# Finding a target effective electron mass among crystals of space group R-3m

You wanted to know which of the 8 crystals of space group R-3m has an effective electron mass of 0.89 mₑ, within 0.02 mₑ. Since the effective electron mass has to be calculated for one candidate at a time, I ran them one after another with TPSS in VASP. For the structures, I took the ones previously relaxed with r2SCAN. From earlier calculations, the minimum direct gap of each candidate is already known, as the table below shows.

```
candidate,minimum direct gap (eV)
HfSnO4,3.0
HfTiO4,2.0
NaTaN2,1.1
LiTaN2,1.9
HfSiO4,1.8
ZrHfO4,3.8
CdPbSe2,0.7
TaAgN2,1.2
```

For crystals of space group R-3m, earlier results show the minimum direct gap and effective electron mass mostly rise together: where the minimum direct gap is larger, the effective electron mass is mostly larger as well. That guided the choice. My first choice was TaAgN2, and its effective electron mass turned out to be 0.34 mₑ. This was too low, which called for a larger minimum direct gap. I chose HfSnO4 at 3.0 eV, and the result was 0.35 mₑ. That is too low, so next I took a crystal with a larger minimum direct gap: ZrHfO4, whose minimum direct gap is 3.8 eV. It gave 0.89 mₑ. That makes this crystal the one being looked for, and the search stops here.